Controlling the volume per atom of ZnCdSe2 (Cm) by biaxial strain in the (001) plane

At what biaxial strain in the (001) plane does the volume per atom of ZnCdSe2 (Cm) reach 26.194 Å³ within 0.030 Å³? Runs with PET-OMat-S in UPET settle this. Calculations are available only at -2.4, -1.6, -0.8 and 0 %, so the answer must be chosen from these settings.

In the first run, at 0 %, the value obtained is 26.653 Å³. The value so far is too high. Since stretching a crystal usually gives it more volume, the next run uses −0.8 %, which gives 26.434 Å³. The last two points, joined by a straight line, meet the target at roughly −1.68 %. The closest available setting is −1.6 %, with a result of 26.210 Å³. With this result inside the tolerance, the search stops.